We sought which of 8 crystals of space group F-43m that contain iridium has a formation energy of -0.2299 eV/atom, within 0.0200 eV/atom, calculating the formation energy one candidate at a time with LDA in SIESTA.

The mean nearest-neighbour distance of each candidate is known from earlier calculations and is listed in the following table.

```
candidate  mean nearest-neighbour distance (Å)
LiCoIrSi                                  2.41
HfInIrRu                                  2.75
HfTlIrRu                                  2.78
HfAlIrRu                                  2.68
BaTiGaIr                                  2.89
TiZnGaIr                                  2.62
MgTiGaIr                                  2.66
SrTiGaIr                                  2.81
```

Among crystals of space group F-43m that contain iridium, a larger mean nearest-neighbour distance has mostly gone with a higher formation energy in earlier results, and the choice of candidates is guided by this.

1. The search starts with MgTiGaIr, which yields a formation energy of -0.5994 eV/atom.
2. With the result below the target, we turned to SrTiGaIr, whose mean nearest-neighbour distance of 2.81 Å is larger, and found -0.2191 eV/atom.

With this result, the search has found the crystal it was looking for, after two runs.